Among 11 crystals of space group R3m, we search for one with an effective hole mass of 0.43 mₑ within 0.01 mₑ, calculating each candidate separately with r2SCAN in VASP. The table below lists the band gap of every candidate, taken from earlier calculations.

```
candidate   band gap (eV)
ZnHg2PbSe4           0.40
Sn4Se3S5             0.96
Cd5Se4S              1.04
Al3GaInP5            1.45
AlGaIn3As5           0.32
Al5Sb3As2            0.82
Ga6InN7              1.06
In4CdP4S             0.92
Zn2Cd2HgS5           1.05
B5SbAs4              0.82
Mg4CdTe5             2.23
```

The choice was guided by earlier results for crystals of space group R3m, among which those with a larger band gap mostly also have a larger effective hole mass.

1. Starting with In4CdP4S, the calculated effective hole mass is 0.21 mₑ.
2. Because this is too low, we move to a larger band gap and calculate Al3GaInP5, whose band gap is 1.45 eV. This gives 0.36 mₑ.
3. This is too low, so a crystal with a larger band gap is next: Mg4CdTe5, whose band gap is 2.23 eV. It gives 0.43 mₑ.

The result matches the target of 0.43 mₑ within the tolerance, so this crystal is the one sought.